Which of 13 crystals of space group Cm that contain selenium has a density of 8.00 g/cm³, to within 0.10 g/cm³? We calculate the density with r2SCAN+D3(BJ) in GPAW 26.7.0, one candidate at a time.

We start from the mean atomic mass of the candidates, known in advance and given in the following table.

| candidate | mean atomic mass (u) |
|---|---|
| Ga4TeSeS2 | 68.70 |
| Ga4TeSe3 | 80.43 |
| HfWSe4 | 113.04 |
| Zr2TeSe3 | 91.16 |
| WMoSe4 | 99.28 |
| Ga2In2SeS3 | 68.03 |
| In2SeS | 85.17 |
| Hf2SeS3 | 88.69 |
| Zr2TiSe5S | 73.03 |
| Al2SeS | 41.25 |
| Ga2TeSe | 86.50 |
| Mo2SeS3 | 61.18 |
| WMoSeS3 | 75.82 |

To choose the next candidate, we use a trend seen in earlier results for crystals of space group Cm that contain selenium: where the mean atomic mass is higher, the density is mostly higher as well.

1. Our first candidate, Ga4TeSeS2, has a density of 4.66 g/cm³.
2. Too low, then, and so the next candidate should have a higher mean atomic mass. We take WMoSe4 (99.28 u) and find 8.06 g/cm³.

That is close enough to the target of 8.00 g/cm³, so this crystal is our answer.